At which thickness of a film with (11-20) faces does the surface energy of BaSi2 (P6/mmm) reach 0.510 J/m² within 0.010 J/m²? Determined by calculations with PBEsol in GPAW 26.7.0. Runs are possible only at 4.1, 8.2, 12.3 and 16.4 Å.

At 12.3 Å: 0.473 J/m². The value is too low, and the direction is not yet known. A second run at 16.4 Å gives 0.468 J/m². That step moved away from the target. At 4.1 Å, on the other side, the result is 0.673 J/m². The target lies between the results at 4.1 Å and 12.3 Å, so next 8.2 Å: 0.516 J/m². The search is complete after four runs, as this result lies within tolerance.